Here the candidates are 8 crystals that contain cadmium, and the target is a bulk modulus of 56.5 GPa within 0.4 GPa. We compute it with PET-OMAD-S in UPET for one crystal at a time. The mean nearest-neighbour distance of every candidate is already known from previous calculations. The values are collected here:

```
candidate,mean nearest-neighbour distance (Å)
Cd7HgTe2Se6 (Amm2),2.66
Zn5CdTe2Se3S (Cm),2.45
ZnCdHg10Te12 (P1),2.72
Zn2Cd4Te3Se3 (P3m1),2.61
CdPb4Te5 (I4/m),3.09
ZnCdTe2 (R3m),2.68
Cd4HgTe3Se2 (Imm2),2.73
Na2Cd3Se3S (R3m),2.63
```

For crystals that contain cadmium, earlier results suggest a simple rule: a larger mean nearest-neighbour distance usually means a lower bulk modulus. We let this rule steer the search.

Our first candidate, CdPb4Te5, gives 42.0 GPa. With the value too low, the next choice is ZnCdHg10Te12, which has a smaller mean nearest-neighbour distance of 2.72 Å and gives 31.4 GPa. The result for ZnCdHg10Te12 moved away from the target, against the rule of thumb. So the mean nearest-neighbour distance is not all that counts, and we continue the search. As the value falls short of the target, the next candidate is chosen with a smaller mean nearest-neighbour distance. This is Zn5CdTe2Se3S (2.45 Å), which yields 56.5 GPa. That makes it the crystal we set out to find.